We want to find the share of Cd replaced by Hg at which Cd4Te3Se (Cm) has a formation energy of −0.47 eV/atom, give or take 0.02 eV/atom. The runs use PBE in CP2K. You can choose from 0, 25, 50, 75 and 100 %. Other settings cannot be run.

Running at 100 % first, we obtain −0.16 eV/atom. With the first run at the end of the range already too high, every remaining candidate lies on one side. The workflow picks 75 % and obtains −0.24 eV/atom. The last two results, joined by a straight line, point to about 3 %. Running at the nearest available setting, 0 %, gives −0.48 eV/atom. The result falls within the tolerance, which completes the search.